## Screening crystals of space group P2_1/c by formation energy

The formation energy should be -1.30 eV/atom, within 0.10 eV/atom. Candidates: 14 crystals of space group P2_1/c, calculated in turn with PBE in SIESTA 5.4.2.

The candidates and their volumes per atom, as found in earlier calculations, are as follows.

```
candidate  volume per atom (Å³)
ZnGeN2                   12.523
HfSnO4                   12.921
PbS2O5                   15.274
RuOsP4                   14.995
LiScN2Cl2                20.364
CuF2                     11.838
TiO2                      9.953
TaNO                     10.891
CdSb4                    34.163
SnSiO4                   10.302
CaMgO4                   11.583
KAgO2                    15.732
WO3                      13.745
HfSiO4                   10.255
```

For crystals of space group P2_1/c, earlier results link volume per atom and formation energy: where the volume per atom is larger, the formation energy is mostly higher as well. This sets the order of the search.

The first candidate is HfSnO4. Its formation energy comes out as -2.49 eV/atom. To bring the value up, LiScN2Cl2 is chosen for its larger volume per atom (20.364 Å³). Result: -1.26 eV/atom. This crystal meets the target within the tolerance. The search stops here.